Among 12 films with (001) faces, one was sought whose ionisation energy came to 5.445 eV, to within 0.100 eV. The candidates were calculated one by one with HSE06@PBE, using GPAW 26.7.0. Relaxation of the crystal structures had been carried out earlier, with PBEsol. For each candidate, the band gap was available from previous calculations, as the table shows.

| candidate | crystal structure | film | band gap (eV) |
|---|---|---|---|
| SrZnO2(001) | Pnma | 16.9 Å | 3.7 |
| YGaO3(001) | C2/m | 18.1 Å | 3.3 |
| Ge(001) | P4_32_12 | 5.3 Å, H-capped | 2.6 |
| ZnO(001) | rock salt | 19.2 Å | 2.6 |
| ZnP2(001) | P4_12_12 | 13.8 Å | 2.2 |
| ZrSO(001) | P2_13 | 8.5 Å | 3.3 |
| Na5Br2Cl3(001) | C2/m | 12.8 Å | 5.7 |
| Al2Si2O7(001) | C2/c | 4.4 Å | 5.6 |
| SiGe(001) | C2/m | 20.1 Å, H-capped | 1.4 |
| BeO(001) | P4_2/mnm | 12.1 Å | 7.1 |
| K2MgH2F2(001) | I4/mmm | 6.6 Å | 4.3 |
| RbCl(001) | rock salt | 6.5 Å | 6.0 |

For films with (001) faces, earlier work had found that the ionisation energy tended to be higher when the band gap was larger. This served as a guide in choosing candidates.

A first calculation, for ZnO(001), gave an ionisation energy of 6.530 eV.

Since the result was too high, the search moved to SiGe(001), a crystal with a smaller band gap of 1.4 eV. Its value was 4.934 eV.

By a linear estimate through the last two results, the target lay at a band gap of about 1.8 eV. Of those not yet calculated, ZnP2(001), at 2.2 eV, came closest. It gave 5.495 eV.

This result met the target of 5.445 eV within the tolerance, so the crystal sought had been identified after three runs.